For TaNbMo2S8 (P-6m2), we looked for the pressure at which the lattice parameter c was 24.1074 Å, give or take 0.0500 Å. We ran r2SCAN+D3(BJ) in VASP 6.6.1 at one setting after another. We restricted ourselves to 0, 1, 2 and 4 GPa, because no calculations could be carried out at any other setting.

At 0 GPa, the first calculation gave 24.4611 Å.
We were too high at this stage. Since pressure usually shortens the lattice parameters, we moved to 2 GPa, on the side that should correct this. That run gave 23.8590 Å.
Using a linear estimate from the last two runs, we expected the target at about 1.2 GPa. The run at 1 GPa, the nearest available setting, gave 24.1216 Å.
With 24.1216 Å at 1 GPa, we had reached the target of 24.1074 Å. The search took three runs.